Using VASP and PBEsol, we sought the biaxial strain in the (100) plane at which the minimum direct gap of CuSbS2 (Pnma) comes to 0.84 eV, with a tolerance of 0.01 eV. We can run at -2.4, -1.2, 0, +1.2 and +2.4 % and at no other setting.

The run at 0 % comes first and gives 0.93 eV.

The value is too high. With only one point, the direction is unclear, so we try +1.2 %, which gives 0.85 eV.

That matches 0.84 eV within tolerance, so the search stops here, after two runs.